# Finding the strain along [001] under uniaxial stress that gives KLaHf2O6 (I-42m) the wanted volume per atom

To find out at which strain along [001] under uniaxial stress the volume per atom of KLaHf2O6 (I-42m) equals 13.50 Å³ within 0.01 Å³, a series of MACE-MPA-0+D3(BJ) runs was made in MACE. We only have calculations at -1.5, 0, +1.5 and +3 %, so those are the settings to choose from.

At 0 %, the first result is 13.58 Å³. The value so far is too high. Since stretching a crystal usually gives it more volume, the next setting to try is −1.5 %, which gives 13.50 Å³. This lands within the tolerance around the target of 13.50 Å³, so no further runs are needed.